Looking for the right elastic constant C13 among crystals of space group P3m1 that contain lead

Which of 8 crystals of space group P3m1 that contain lead has an elastic constant C13 of 21 GPa, within 1 GPa? Calculations with PBE in CP2K, one candidate at a time, can find out.

Previous calculations supply the formation energy for all of the candidates, collected here.

| candidate | formation energy (eV/atom) |
|---|---|
| Pb2SeS | -0.47 |
| GePb2C | 1.01 |
| CdPbTe2 | -0.33 |
| CdPbSe2 | -0.48 |
| SiSn2Pb | 0.22 |
| Sn2PbC3 | 1.08 |
| Ge3Sn2Pb3 | 0.23 |
| Ge2PbC3 | 0.91 |

A useful pattern holds for crystals of space group P3m1 that contain lead in earlier results: a higher formation energy mostly comes with a higher elastic constant C13.

The first candidate is Pb2SeS, and its elastic constant C13 comes out as 11 GPa. To bring the value up, a crystal with a higher formation energy is chosen: Ge3Sn2Pb3, at 0.23 eV/atom. It gives 21 GPa. That matches the target of 21 GPa, so this crystal is the one sought.